Question: at which biaxial strain in the (0001) plane does the volume per atom of GaInN2 (P3m1) reach 14.354 Å³, within 0.050 Å³? I answer it with MACE-MPA-0 calculations in MACE. Runs are possible at -2.4, -1.2, 0, +1.2 and +2.4 % only, so I have to work with those points.

Run 1, at 0 %, gives 13.897 Å³.
The value so far is too low. Since stretching a crystal usually gives it more volume, I moved to +2.4 %, which gives 14.386 Å³.
Close enough to 14.354 Å³. I stop the search after two runs.
For exactly 14.354 Å³, interpolation between the runs gives a setting of about +2.24 %.